The aim was a mean nearest-neighbour distance of 1.996 Å for ScTaO4 (Cmmm), to within 0.001 Å, by adjusting the biaxial strain in the (001) plane. The calculations used MACE-MPA-0 in MACE 0.3.16. It should be said that the calculations are restricted to -3.6, -2.4, -1.2 and 0 %.

At -3.6 %, the calculation gives 1.989 Å.

Because stretching a crystal usually moves its atoms apart, and the current value is too low, the appropriate next step is -2.4 %. The run there gives 1.996 Å. With the result inside the tolerance, the search stops at this point.